The pressure at which Si5Ge3 (Cm) has a band gap of 0.481 eV (tolerance 0.008 eV) is determined from a series of r2SCAN calculations with GPAW. Calculations are available only at 0, 2, 4, 6 and 8 GPa.

Starting at 0 GPa, the value obtained is 0.554 eV.

The value from the first run, taken at the outermost setting, was too high. This left one side of the range open, and 4 GPa was tried next, with the result 0.477 eV.

This is within the tolerance of the target, and the search ends.